The question here is at which pressure the density of Rb6BiAs (P4/mmm) reaches 4.33 g/cm³, within 0.07 g/cm³. Calculations with PBE+D3 in CP2K 2026.2 are used to answer it. The available settings are limited to 0, 1.5, 3, 4.5 and 6 GPa, and no runs are possible between or beyond them.

We start at 0 GPa, which gives 3.88 g/cm³. The value so far is too low. Since pressure raises the density, the next run moves to 1.5 GPa, which gives 4.34 g/cm³. With this result inside the tolerance, the search for 4.33 g/cm³ is complete after two runs. Interpolation between the runs puts the exact value of 4.33 g/cm³ at about 1.47 GPa.